For PbO (single layer), the question is which biaxial strain in its plane gives an ionisation energy of 4.448 eV within 0.009 eV. Each run is a PBE calculation in PySCF 2.15.1. The answer is limited to the computed settings, which are -2, -1, 0, +1 and +2 %.

At 0 %, the starting point, the result is 4.477 eV. This is too high, and one run does not show which way to go, so a second run is made at +2 %. It gives 4.391 eV. A straight line through the last two runs reaches the target at about +0.7 %. The nearest available setting, +1 %, gives 4.430 eV. Between the neighbouring settings 0 % and +1 %, the result crosses the target of 4.448 eV, but both values miss the tolerance. Closest is +1 %, giving 4.430 eV. A straight line through the two results meets the target at roughly +0.6 %.